For TiMoGe2 (P-6m2), what biaxial strain in the (0001) plane gives a mean nearest-neighbour distance of 2.6313 Å within 0.0004 Å? Calculations with SevenNet-l3i5, done in SevenNet, will tell us. Runs were not possible at arbitrary settings. We could use 0, +0.8, +1.6 and +2.4 % and no others.

Our first calculation is at 0 %. The result is 2.6367 Å.
We started at the edge of the range of settings. That result was too high, which left only the settings on one side as candidates. Of these, +1.6 % came next, with a result of 2.6313 Å.
This meets the target within the tolerance, and the search stops here. All together, two runs were made.